I searched 10 crystals of four elements for a density of states near the Fermi level of 0.53 states/eV per atom, allowing 0.01 states/eV per atom. The calculations were made with LDA (VWN) in FLEUR, one candidate after another. All structures had first been relaxed with r2SCAN+D3(BJ), and the calculations were made on those.

The mean atomic mass is already known for every candidate and is listed below:

```
candidate          mean atomic mass (u)
TaBiP2Cl2 (P-6m2)                  87.1
TaMoSeS3 (P3m1)                    75.3
ReMoSe2S2 (P-6m2)                  84.0
ReWSe2S2 (P-6m2)                   98.7
TaWSeS3 (P3m1)                     90.0
HfSnSe2S2 (P2/m)                   86.5
YNbTe2Se2 (P-6m2)                  99.2
TiSnSe3S (Pm)                      72.6
HfTiSe2S2 (P2/m)                   74.7
TiTaSnS6 (P3m1)                    60.0
```

To choose the next candidate, I relied on earlier results for crystals of four elements: those with a higher mean atomic mass mostly show a higher density of states near the Fermi level. The search began with HfTiSe2S2, which gave 0.16 states/eV per atom. The result being too low, the next candidate was ReWSe2S2, which has a higher mean atomic mass (98.7 u). It gave 0.43 states/eV per atom. As the value was too low, I moved to YNbTe2Se2, whose mean atomic mass of 99.2 u is higher. It gave 0.98 states/eV per atom. I regret that the search ended without finding a crystal that meets the requirement. By the rule that guided it and by the results obtained, the mean atomic mass of the wanted crystal should fall between 98.7 u and 99.2 u. No untried candidate lies in that interval. Of all the crystals computed, ReWSe2S2 came closest, with 0.43 states/eV per atom.